# Which thickness of a film with (11-20) faces gives Al2O3 (R3m) the right ionisation energy

At which thickness of a film with (11-20) faces does Al2O3 (R3m) reach an ionisation energy of 6.737 eV, within 0.003 eV? We answer that by running PBEsol calculations in GPAW. Keep in mind that the choices are 4.5, 6, 7.5 and 9 Å. We can't do a run at any other setting.

The first run, at 9 Å, gives 6.746 eV.

Here the first run already used the outermost setting and landed too high. With only one side left to try, we take 6 Å, and the result is 6.729 eV.

The target lies between the results at 6 Å and 9 Å, so we try 7.5 Å, which sits between them. It gives 6.738 eV.

So we're within the tolerance, and that ends the search.

Here is the whole sequence of runs, first to last.

<table>
<tr><th>thickness (Å)</th><th>ionisation energy (eV)</th></tr>
<tr><td>9</td><td>6.746</td></tr>
<tr><td>6</td><td>6.729</td></tr>
<tr><td>7.5</td><td>6.738</td></tr>
</table>